This search looks for the share of Sb replaced by As at which the volume per atom of CoSbS (P2_13) comes to 14.5 Å³, to within 0.1 Å³. PET-OMat-S+D3(BJ) calculations, run in UPET. The grid of settings is fixed at 0, 25, 50, 75 and 100 %, so every run has to use one of these.

The first calculation, at 50 %, returns 15.0 Å³. Too high, and the direction is not yet known. Second run at 75 %: 14.5 Å³. The target is met within tolerance after two runs. No further runs.